The question is which of 12 crystals that contain magnesium reaches a shear modulus of 9.19 GPa, within 1.00 GPa. I compute the candidates one by one with rVV10 in the unnamed plane-wave code.

The table gives the volume per atom of each candidate, taken from earlier calculations.

```
candidate   structure  volume per atom (Å³)
MgSn3O4          Amm2                  18.5
MgGe2Br6        P-3m1                  29.0
MgH2O2          P-3m1                   8.2
MgAsSe3           R-3                  25.6
MgO         rock salt                   9.6
MgI2         P4_2/nmc                  39.8
MgMnBr2Cl2       C2/m                  25.1
MgAu        CsCl type                  18.3
MgCl2       CdI2 type                  22.3
MgGa2Se4         R-3m                  25.1
MgSc2Se4         R-3m                  28.0
Mg2AsPSe6          R3                  25.0
```

Earlier results for crystals that contain magnesium show that those with a larger volume per atom mostly have a lower shear modulus. I used this to choose among the candidates. For Mg2AsPSe6, the first candidate, I get 16.64 GPa. Since the value is above the target, I choose MgAsSe3, whose volume per atom is larger at 25.6 Å³. Its result is 16.26 GPa. Too high, so next comes MgSc2Se4 with a larger volume per atom of 28.0 Å³, giving 8.73 GPa. It matches the target of 9.19 GPa, so the search ends with this crystal.